I searched for the biaxial strain in the (110) plane at which the volume per atom of HfSiO4 (I4_1/amd) comes to 10.30 Å³, with a tolerance of 0.02 Å³, running LDA in VASP 6.6.1. My runs are limited to -2, -1, 0, +1 and +2 %, with nothing in between.

My first run was at 0 %, which gives 10.47 Å³.

At this point the value is too high. Since stretching a crystal usually gives it more volume, I moved to −2 %, which gave 10.30 Å³. Since this is within the tolerance, I ended the search here.